Calculations with SevenNet-l3i5 in SevenNet determine the pressure at which TiAl2PbO6 (P4/mmm) has a lattice parameter a of 3.6757 Å, to within 0.0030 Å. Runs are available only at 0, 2.5, 5 and 10 GPa.

Starting at 0 GPa, the calculation gives 3.7030 Å.

The value is too high. Since pressure usually shortens the lattice parameters, the next setting is 5 GPa, which gives 3.6753 Å.

The target is 3.6757 Å, and this result is within tolerance. The search ends after two runs.